The aim is to find, among 10 crystals with the antifluorite structure, a crystal whose density comes to 2.991 g/cm³ within 0.300 g/cm³. The density of one candidate at a time is calculated with revTPSS in VASP 6.6.1.

Before any calculation of the target property, the mean atomic mass of every candidate was already available, as listed below.

| candidate | mean atomic mass (u) |
|---|---|
| Mg2Si | 25.6 |
| Al2Au | 83.6 |
| Al2W | 79.3 |
| K2Te | 68.6 |
| In2Au | 142.2 |
| Rb2Se | 83.3 |
| Ca2Ge | 50.9 |
| Cd2Ge | 99.1 |
| Mg2Sn | 55.8 |
| Ga2Au | 112.1 |

For crystals with the antifluorite structure, earlier results show that the mean atomic mass and the density mostly rise together, with a higher mean atomic mass usually meaning a higher density. This pattern guided which candidates were tried. Calculating Al2Au first yields a density of 7.699 g/cm³. The result is too high. A crystal with a lower mean atomic mass is chosen next, namely Mg2Si, with 25.6 u, and the calculation gives 1.999 g/cm³. Being below the target, this calls for a higher mean atomic mass. The next candidate is therefore Ca2Ge, whose mean atomic mass of 50.9 u leads to 2.829 g/cm³. That result matches the target of 2.991 g/cm³, so this crystal is the one that was sought.